Which crystal to pick among crystals with the antifluorite structure for a target band gap

The goal here is to find, among 12 crystals with the antifluorite structure, one with a band gap of 0.950 eV, within 0.100 eV. Candidates were calculated one after another with r2SCAN+D3(BJ) in GPAW. Be aware that the structures were not relaxed with the same method. The relaxation was done earlier with r2SCAN.

The mean atomic mass of every candidate is already known and is listed below.

```json
[
  {"candidate": "Ag2Pb", "mean atomic mass (u)": 140.98},
  {"candidate": "Mg2Ge", "mean atomic mass (u)": 40.41},
  {"candidate": "Mg2Si", "mean atomic mass (u)": 25.56},
  {"candidate": "Cu2Se", "mean atomic mass (u)": 68.69},
  {"candidate": "Li2Sn", "mean atomic mass (u)": 44.20},
  {"candidate": "Ca2Pb", "mean atomic mass (u)": 95.79},
  {"candidate": "Na2Se", "mean atomic mass (u)": 41.65},
  {"candidate": "Rb2S", "mean atomic mass (u)": 67.67},
  {"candidate": "In2Pb", "mean atomic mass (u)": 145.61},
  {"candidate": "Li2Se", "mean atomic mass (u)": 30.95},
  {"candidate": "Ca2Si", "mean atomic mass (u)": 36.08},
  {"candidate": "In2Sn", "mean atomic mass (u)": 116.12}
]
```

The choice is guided by earlier results for crystals with the antifluorite structure. In these, crystals with a higher mean atomic mass mostly have a smaller band gap. Starting with Rb2S, the calculated band gap is 2.358 eV. The result lies above the target. We therefore moved to a higher mean atomic mass and tried In2Sn (116.12 u), which gives 0.000 eV. A straight line through the last two results puts the target at a mean atomic mass of about 96.60 u. Of the crystals left, Ca2Pb comes nearest (95.79 u), and it gives 0.908 eV. That matches the target of 0.950 eV, and the search ends with this crystal.